The task: find the biaxial strain in the (001) plane at which the in-plane stress of Fe3NiB2 (Cmcm) comes to -4.672 GPa, within 1.000 GPa. The runs use PBEsol in VASP. Only a limited set of settings is available. It consists of -2, -1, +1 and +2 %.

First try: +1 %. This gives 4.697 GPa. We know that more stretching needs more tensile stress. The current value is too high. This points to -2 % as the next setting. The result is -10.488 GPa.

Draw a straight line through the last two results. It hits the target at about -0.9 %. We run the nearest setting, -1 %, and get -5.136 GPa. Close enough. The target of -4.672 GPa is reached, and the search ends after three runs.